Selecting one of the crystals of space group P6/mmm that contain silicon by its density

MACE-MPA-0 calculations in MACE are run on 15 crystals of space group P6/mmm that contain silicon, one at a time, until one shows a density of 8.099 g/cm³ within 0.200 g/cm³. The mean atomic mass of each candidate is already known:

```
candidate      mean atomic mass (u)
LaRu3Si2                       83.0
YAg3Si2                        78.1
LuSi2                          77.0
YMn6Si2Ge2Sn2                  66.0
Ni6MoSi6                       47.4
GdRu3Si2                       86.1
ErSi2                          74.5
GdAg3Si2                       89.5
CaZrRh6Si4                     71.8
BaHfIr6Si4                    131.8
BaZrIr6Si4                    124.5
HfCo6Si6                       53.9
BaTiIr6Si4                    120.9
SmRu3Si2                       85.0
YSi2                           48.4
```

Among crystals of space group P6/mmm that contain silicon, a higher mean atomic mass has mostly gone with a higher density in earlier results, and the search uses this.

BaZrIr6Si4 is calculated first and gives 12.345 g/cm³. The last result is above the target, so LuSi2 follows, whose mean atomic mass of 77.0 u is lower. It yields 7.277 g/cm³. A straight line through the two latest results reaches the target at a mean atomic mass near 84.7 u. SmRu3Si2 has the closest mean atomic mass of the remaining crystals, 85.0 u, and yields 8.518 g/cm³. The last two results, joined by a straight line, point to a mean atomic mass of roughly 82.3 u. Among those left, LaRu3Si2 is closest at 83.0 u, and its result is 8.126 g/cm³. This is the crystal the search was looking for. It took four runs.